Which of these 9 crystals of space group Pnma has an effective hole mass of 3.61 mₑ, within 0.10 mₑ? Each candidate is calculated in turn, with LDA in VASP. Structures: relaxed first with r2SCAN+D3(BJ), a separate method. The table lists the band gap of each candidate. The values come from earlier calculations.

```
candidate  band gap (eV)
BiSI                1.64
Se2C                1.93
BiIO                1.86
Te2C                0.68
CO2                 6.39
CS2                 2.72
BiSCl               1.69
H9C14I              2.48
BiSeI               1.39
```

Among crystals of space group Pnma, earlier results link the two properties. When the band gap is larger, the effective hole mass is mostly larger. The choice follows this.

For Se2C, the first candidate, the calculation gives 1.10 mₑ. The value falls short. The choice moves to a larger band gap: CO2, at 6.39 eV. It gives 3.62 mₑ. That is close enough to 3.61 mₑ. This crystal is the answer.